**Finding the shear strain between [100] and [001] that gives NbW3 (P4/mmm) a chosen mean nearest-neighbour distance**

At which shear strain between [100] and [001] does the mean nearest-neighbour distance of NbW3 (P4/mmm) reach 2.71 Å, within 0.01 Å? This section answers the question with PBEsol calculations in Quantum ESPRESSO. Calculations are available at 0, +1.5, +3 and +4.5 % and at no other settings.

The first run, at 0 %, gives 2.75 Å. The first run was made at an extreme setting, and the result was above the target. This leaves settings on one side only. We therefore try +1.5 % next and obtain 2.73 Å. From the last two runs, a linear estimate gives about +3.0 %. The run at +3 %, the nearest setting available, yields 2.71 Å. This meets the tolerance, and the search finishes.